Among 12 crystals that contain magnesium, one with an elastic constant C12 of 88.5 GPa, within 3.0 GPa, is sought. Calculations use SevenNet-0 in SevenNet, one candidate per run.

The candidates and their mean nearest-neighbour distances, from earlier calculations:

| candidate | structure | mean nearest-neighbour distance (Å) |
|---|---|---|
| Mg6As3P | R-3m | 2.638 |
| Mg3GaN | Pm-3m | 2.353 |
| Mg3HgSe2S2 | P3m1 | 2.522 |
| Mg3Se2S | I-4m2 | 2.539 |
| Mg3CdN | Pm-3m | 2.389 |
| Mg4Se3S | P-43m | 2.529 |
| MgCdTe2 | P-4m2 | 2.833 |
| MgZn5Te6 | R3 | 2.690 |
| Mg2Cu3O5 | R3m | 1.970 |
| MgPd | CsCl type | 2.760 |
| MgGeO3 | R32 | 1.950 |
| MgO | wurtzite | 1.995 |

For crystals that contain magnesium, earlier results link a larger mean nearest-neighbour distance to a lower elastic constant C12 in most cases. This trend guides which candidate comes next.

Mg3CdN is calculated first and gives 52.7 GPa. The result is below target. Next is MgO, with a smaller mean nearest-neighbour distance of 1.995 Å, giving 90.5 GPa. The target is met within the tolerance, and this crystal ends the search.